**Hf3CoNiSi3 (Amm2): the biaxial strain in the (001) plane needed for a target volume per atom**

The aim is the biaxial strain in the (001) plane at which the volume per atom of Hf3CoNiSi3 (Amm2) comes to 15.141 Å³, within 0.010 Å³. The runs use SevenNet-0 in SevenNet. The accessible settings are limited to -1.6, -0.8, 0, +0.8 and +1.6 %.

A first calculation at +0.8 % returns 15.344 Å³. It is known that stretching a crystal usually gives it more volume. The value so far is too high, so the search continues with -0.8 %, which yields 15.209 Å³. By a linear estimate the target lies at about -1.61 %. The run at -1.6 %, the nearest setting, gives 15.136 Å³. The value falls within the tolerance, and no further runs are needed.